Calculations with PBEsol (SIESTA 5.4.2) are used to find the pressure that brings the lattice parameter c of YVCoAu (Amm2) to 10.485 Å, within 0.010 Å. Calculations are available only at the following settings: 0, 2.5, 5 and 10 GPa.

At 2.5 GPa, the initial calculation yields 10.396 Å. The current value is too low. Since pressure usually shortens the lattice parameters, the next run uses 0 GPa and gives 10.482 Å. As this is within tolerance of the target value, no further runs are needed.